Which of the 8 carbon-doped crystals that contain silicon has a change in volume per atom within 0.2 % of −3.5 %? I calculated the candidates in turn with r2SCAN, using VASP. Listed here is the distance to the site's neighbours of each candidate, as obtained in earlier calculations.

| candidate | crystal structure | defect | mean distance to neighbours (Å) |
|---|---|---|---|
| Si3Ge4Sn | Cm | C-doped, cell of 32 atoms | 2.0324 |
| Si5GeN8 | Pm | C-doped, cell of 28 atoms | 1.8063 |
| Zn4Si3GeN8 | P1 | C-doped, cell of 32 atoms | 1.8269 |
| Si3N4 | P6_3/m | C-doped, cell of 28 atoms | 1.8016 |
| Si | R-3 | C-doped, cell of 32 atoms | 2.0040 |
| Si3Ge3N8 | Imm2 | C-doped, cell of 28 atoms | 1.9399 |
| Si3Sn3N8 | P-6 | C-doped, cell of 28 atoms | 1.8351 |
| Mg2SiGeN4 | Pc | C-doped, cell of 32 atoms | 1.9980 |

Among carbon-doped crystals that contain silicon, a larger distance to the site's neighbours has generally gone together with a smaller change in volume per atom in earlier results. The selection here is guided accordingly.

The calculation for C-doped Si3N4, the first candidate, gives 1.3 %.

Since the result is above the target, I chose a crystal with a larger distance to the site's neighbours, namely C-doped Mg2SiGeN4 (1.9980 Å), which gave 1.2 %.

That is too high, so the next candidate should have a larger distance to the site's neighbours: C-doped Si3Ge4Sn, at 2.0324 Å. It gave −4.2 %.

A linear estimate from the last two results points to a distance to the site's neighbours near 2.0279 Å. The closest remaining candidate is C-doped Si, at 2.0040 Å, which gives −3.6 %.

This crystal is accordingly the one that was being looked for, and no further candidates need to be examined.